Task: among 9 crystals of two elements, find one whose minimum direct gap is 1.8 eV, within 0.1 eV. The minimum direct gap comes from EV93 calculations in VASP, done one at a time. The structures come from an earlier relaxation with HSE06. The known mean atomic masses of the candidates are listed below.

```
candidate        mean atomic mass (u)
SiC (P3m1)                       20.0
RuSi (P2_13)                     64.6
Ga4C3 (R-3m)                     45.0
In2O3 (R-3c)                     55.5
SrO2 (Cmcm)                      39.9
CdSe (wurtzite)                  95.7
Li2O (Pnma)                      10.0
ZnTe (R3m)                       96.5
ZnS (R3m)                        48.7
```

Among crystals of two elements, a higher mean atomic mass mostly goes with a smaller minimum direct gap, according to earlier results. The search uses this as a guide.

1. The first candidate is SrO2. Its minimum direct gap comes out as 3.3 eV.
2. Since the value is too high, RuSi is chosen next for its higher mean atomic mass, 64.6 u. It gives 0.4 eV.
3. A linear estimate through the last two points gives a mean atomic mass of about 52.7 u. The nearest candidate still untried is In2O3, at 55.5 u, and it gives 1.7 eV.

This crystal meets the target, which ends the search after three runs.